Which of 9 crystals of space group I-4m2 that contain phosphorus has an elastic constant C33 of 101.7 GPa, within 2.0 GPa? To answer this, we calculate the elastic constant C33 with PET-OMAD-S in UPET 0.3.1, one candidate at a time. Earlier calculations already give the formation energy of each candidate, as listed in the table below.

```
candidate	formation energy (eV/atom)
AlIn2As2P	-0.27
Ga3BiP2	-0.17
Al2InAsP2	-0.39
AlGa4P5	-0.43
AlIn2Bi2P	0.03
AlGa2AsP2	-0.42
B7PN6	-1.04
AlIn2Sb2P	-0.11
Al2GaAs2P	-0.43
```

Earlier results for crystals of space group I-4m2 that contain phosphorus show that those with a higher formation energy mostly have a lower elastic constant C33, and this guides the choice of candidates.

The search starts with B7PN6, which gives 659.5 GPa. This is above the target. A higher formation energy should help. Ga3BiP2 has a formation energy of -0.17 eV/atom, and its result is 91.4 GPa. That is too low, so the next candidate should have a lower formation energy: AlIn2As2P, at -0.27 eV/atom. It gives 86.6 GPa. Contrary to the rule of thumb, AlIn2As2P takes us further from the target. This shows that the formation energy is not the only thing that matters, and we go on. As the value falls short of the target, a crystal with a lower formation energy is chosen next. This is Al2InAsP2, at -0.39 eV/atom, and the result is 101.2 GPa. With this result the search ends: this crystal is the one that was looked for.